The target is a mean nearest-neighbour distance of 2.7227 Å for Nb3Sb (Pm-3n), within 0.0005 Å. The setting to vary is the strain along [110] under uniaxial stress. Each run uses PBE in GPAW. Only the following settings can be computed: -1, 0, +1 and +2 %.

At 0 %, the first run yields 2.7203 Å.

The value so far is too low. We know that stretching a crystal usually moves its atoms apart. The next setting is therefore +2 %. It gives 2.7226 Å.

The run at +2 % gives 2.7226 Å, which meets the target. In total, two runs were made.